Task: search 10 crystals that contain oxygen for a band gap of 2.325 eV within 0.090 eV, running PBEsol+D3(BJ) in VASP for one candidate at a time. Before these calculations, the crystal structures were relaxed with PBE.

The mean atomic mass of each candidate is already known:

```
candidate	structure	mean atomic mass (u)
Zn3Cd2O5	R3m	50.1
AlInO3	Cc	38.0
Zn3Sn2O5	R3m	51.4
Zn3Cu2O5	R3m	40.3
Cs6Br4O	R-3c	103.0
ZnSnO3	R-3	46.4
Mg6ZnO7	R-3m	23.1
GeSnO4	P2	42.6
Mg2Zn3O5	R3m	32.5
MgZn4SnO6	P3m1	41.7
```

Earlier results for crystals that contain oxygen show that a higher mean atomic mass mostly goes with a smaller band gap. This guides the choice. Calculating Zn3Cu2O5 first yields a band gap of 0.000 eV. The result is below the target, so we move to a lower mean atomic mass and take Mg6ZnO7, at 23.1 u. Result: 3.231 eV. A straight line through the last two results puts the target at a mean atomic mass of about 27.9 u. Of the crystals left, Mg2Zn3O5 comes nearest (32.5 u), and it gives 1.210 eV. After three runs, the search for 2.325 eV stops without a match. The results and the search rule require a mean atomic mass between 23.1 u and 32.5 u, and none of the remaining candidates lies in that interval. The nearest value found was 3.231 eV, for Mg6ZnO7.